The question is which share of Ga replaced by In gives GaAlP2 (R3m) a maximum zone-centre vibration frequency of 418 cm⁻¹, within 1 cm⁻¹. It was answered by calculations with PBE in VASP. Bear in mind that we can only look at 0, 33.3, 66.7 and 100 %, since those are the settings for which runs can be done here.

A first calculation at 100 % yields 408 cm⁻¹.

The first run sat at one end of the available settings and its value came out too low. That leaves only the settings on one side, so the next run uses 33.3 %, which gives 418 cm⁻¹. That meets the target within the tolerance, which ends the search after two runs.